Problem: which of 11 crystals that contain sulfur has a density of 4.36 g/cm³, within 0.07 g/cm³? We calculate the density one candidate at a time, with SevenNet-0 in SevenNet. The mean atomic mass of each candidate is already known. It is listed below.

```
candidate            mean atomic mass (u)
CdPb5S6 (C2/m)                        112
NaYSeS (Cm)                            56
Ba2CrHgS4 (P4/mmm)                     82
Li3AlGa2SO5 (P1)                       25
Cd2TeS (P3m1)                          96
SiGeSnS6 (P2)                          46
Sn4TeSeS2 (Pmmm)                       93
LaYTi2S6 (Fm-3m)                       52
CsKZnS2O6 (R3m)                        36
Mg2Sn2PbS5 (I4/mmm)                    65
MnHgS2 (R3m)                           80
```

Among crystals that contain sulfur, a higher mean atomic mass mostly goes with a higher density. This is known from earlier results. It helps us choose the next candidate.

The first candidate is Sn4TeSeS2. Its density comes out as 5.60 g/cm³. The result exceeds the target. The next candidate should have a lower mean atomic mass. We take Mg2Sn2PbS5, whose mean atomic mass is 65 u, and obtain 4.73 g/cm³. We draw a straight line through the last two results. It reaches the target near a mean atomic mass of 53 u. The closest candidate left is LaYTi2S6 (52 u), which gives 4.40 g/cm³. The tolerance is met. We have found the crystal after three runs.